At which pressure does the band gap of B2PN (P3m1) reach 1.29 eV, within 0.01 eV? Calculations with GFN1-xTB in tblite answer the question. Calculations are available only at 0, 1.5, 3 and 4.5 GPa.

The calculation at 0 GPa, the first in the series, gives 1.18 eV. At the first setting, which lies at the edge of the range, the value was too low. The search continues on the only side left, with 1.5 GPa, and the result is 1.23 eV. Drawing a straight line through the last two results puts the target near 3.3 GPa. The run is made at 3 GPa, the nearest available setting, and gives 1.29 eV. This meets the target of 1.29 eV within the tolerance, which ends the search.